The question addressed here is which pressure gives Ge2Sb2Te3S2 (Cm) a lattice parameter c of 8.938 Å, to within 0.030 Å. Runs are carried out with PBE in VASP. The available runs are restricted to 0, 2, 4 and 6 GPa.

Starting at 0 GPa yields 9.532 Å.

The value so far is too high. Since pressure usually shortens the lattice parameters, the next setting lies on the side this indicates, and 4 GPa gives 9.053 Å.

The change was in the right direction but too small. A run further along, at 6 GPa, gives 8.929 Å.

The result is within tolerance, which concludes the search.